We have 12 crystals of three elements. We want one with a formation energy of −0.1863 eV/atom, give or take 0.0300 eV/atom. Each candidate is calculated separately with PBE in VASP 6.6.1. The table below lists the mean atomic mass of every candidate. These values are already known.

| candidate | structure | mean atomic mass (u) |
|---|---|---|
| Lu5Co19B6 | P6/mmm | 68.6 |
| MoSnO4 | Cmmm | 46.4 |
| Ga3Ir4Si | Im-3m | 125.8 |
| Nd3GaCo3 | Cmcm | 97.0 |
| ErCoPb | P6_3mc | 144.5 |
| MgCu3O4 | P-43m | 34.9 |
| Ga2CdS4 | I-4 | 54.3 |
| ScAl2Ru3 | P-3m1 | 67.0 |
| Ga3P2N | P3m1 | 47.5 |
| ScCoGe | Pnma | 58.8 |
| TbNi8Si3 | C2/c | 59.4 |
| VWSi2 | Pmm2 | 72.7 |

Here is a useful pattern from earlier results. Among crystals of three elements, the formation energy is mostly higher when the mean atomic mass is higher. This guides the search. The search starts at Ga3P2N. There the formation energy is −0.2227 eV/atom. The result is below what we want. We turn to Ga2CdS4, which has a higher mean atomic mass of 54.3 u. Its calculation gives −0.6846 eV/atom. With Ga2CdS4, we got further from the target. The rule of thumb did not work here. Other things besides the mean atomic mass matter. The search goes on. With the last value too low, VWSi2 is taken next, as its mean atomic mass (72.7 u) is higher. The calculation yields −0.1853 eV/atom. This crystal is the one we wanted. The search ends after three runs.